**A crystal with a chosen minimum direct gap, picked from crystals that contain silicon**

Question: which of 13 crystals that contain silicon has a minimum direct gap of 4.6 eV, within 0.2 eV? The minimum direct gap is calculated with LDA in FLEUR, one candidate at a time. Geometries were not relaxed here. They were taken from a relaxation with PBE.

For every candidate, the mean atomic mass is already known. It is listed below.

```
candidate        mean atomic mass (u)
Si4GeC5 (Cm)                       25
SiGe (Ama2)                        50
SiC7 (P-43m)                       14
SiGe2 (P3m1)                       58
SiGeO4 (I-4)                       27
SiSnC2 (P6_3mc)                    43
Si3Ge3N8 (R-3m)                    30
SiO2 (I4_1/amd)                    20
Si3Ge (P-4m2)                      39
SiPbO3 (R32)                       57
GeSiC2 (P-4m2)                     31
SiC (wurtzite)                     20
ZnSiN2 (R3m)                       30
```

For crystals that contain silicon, earlier results indicate that the minimum direct gap is mostly smaller where the mean atomic mass is higher. The search uses this to decide which candidate to try.

Starting with SiPbO3 gives a minimum direct gap of 0.8 eV. That is too low. So the next candidate has a lower mean atomic mass: SiGeO4, with 27 u. It gives 4.5 eV. This is the one that was looked for, with the target of 4.6 eV met.